Screening crystals that contain tellurium for one particular formation energy

Which of 12 crystals that contain tellurium has a formation energy of -0.43 eV/atom, within 0.03 eV/atom? The formation energy is calculated with PBEsol in VASP, one candidate at a time.

We already know the mean atomic mass of all candidates. Here it is:

| candidate | structure | mean atomic mass (u) |
|---|---|---|
| Tl4TeSeC2 | R3m | 131 |
| Cd3Te2Se | P6_3mc | 112 |
| Mg4TeS3 | Pm-3m | 40 |
| MgZnCdTeSe2 | Cmc2_1 | 81 |
| Na2Sb2Te3Se | Pm | 94 |
| Hg3Te2Se | C222 | 156 |
| CdHg3TeS3 | Pmm2 | 117 |
| TlAgHg2Te4 | I-42m | 153 |
| Pb3TeSe2 | P2_1/m | 151 |
| Mn2TeO | P-4m2 | 63 |
| Mg2Zn4Te3S3 | Cm | 66 |
| Pb5Te2Se2S | Imm2 | 148 |

For crystals that contain tellurium, the mean atomic mass and the formation energy tend to rise together. Earlier results show that a higher mean atomic mass mostly means a higher formation energy. The search follows that hint. The first candidate is Mg2Zn4Te3S3. Its formation energy comes out at -0.70 eV/atom. This is below the target. A candidate with a higher mean atomic mass should help, and Na2Sb2Te3Se has one, at 94 u. Its result is -0.48 eV/atom. A linear estimate from the last two results points to a mean atomic mass near 100 u. The closest remaining candidate is Cd3Te2Se, with 112 u. Its result is -0.42 eV/atom. The result falls within the tolerance. This is the crystal the search set out to find.